## Screening films that contain gold for a target electron affinity

Which of 10 films that contain gold has an electron affinity within 0.080 eV of 5.259 eV? Candidates are calculated one by one with PBE in Quantum ESPRESSO 7.5. The table lists the band gap of each candidate, taken from earlier calculations.

| candidate | crystal structure | film | band gap (eV) |
|---|---|---|---|
| Cd2AgAuSb2(11-20) | R3m | 4.7 Å | 1.240 |
| Au2S3(010) | Fdd2 | 7.2 Å | 0.401 |
| AuPS4(100) | I-4 | 9.8 Å | 0.644 |
| Na2Au2TeSe(010) | Amm2 | 9.3 Å | 1.984 |
| K2Au2GeSe4(010) | – | 10 Å, Se at the surface | 1.453 |
| LaAuO2(11-20) | R-3m | 5.8 Å | 1.993 |
| K6Au6Ge3Te4Se8(010) | – | 10 Å, Te at the surface | 1.302 |
| Cu3AuSO(11-20) | R3m | 13.1 Å | 0.921 |
| AlAuO2(11-20) | P6_3/mmc | 7.3 Å | 0.676 |
| RbAu(110) | CsCl type | 8.9 Å | 0.925 |

The candidates are films that contain gold. For such films that contain gold, earlier results link a larger band gap with a smaller electron affinity in most cases. The choice relies on this link. The first candidate is RbAu(110), with an electron affinity of 2.805 eV. The result is too low, so the next candidate has a smaller band gap: AuPS4(100), at 0.644 eV. It gives 5.244 eV. This crystal is the one that was looked for, and the search ends here.